SrZrO3 (Cmcm): biaxial strain in the (001) plane required for a target density

For SrZrO3 (Cmcm), the biaxial strain in the (001) plane giving a density of 5.607 g/cm³ within 0.010 g/cm³ is sought by calculation (PBEsol, VASP). Settings that can be run are limited to -2.25, -1.5, -0.75 and 0 %.

Initial setting 0 %. Result: 5.477 g/cm³. Value too low at this point. Because stretching a crystal usually lowers its density, the correction points toward −0.75 %. Run at −0.75 %: 5.526 g/cm³. A linear estimate gives about −1.99 %. Run at −2.25 %, nearest possible: 5.625 g/cm³. Bracket −2.25 % to −0.75 %. Intermediate run at −1.5 %: 5.575 g/cm³. The target 5.607 g/cm³ falls between the results of the neighbouring settings −2.25 % and −1.5 %. Neither is within tolerance. Best available: −2.25 %, 5.625 g/cm³. By linear interpolation the target would be reached near −1.98 %.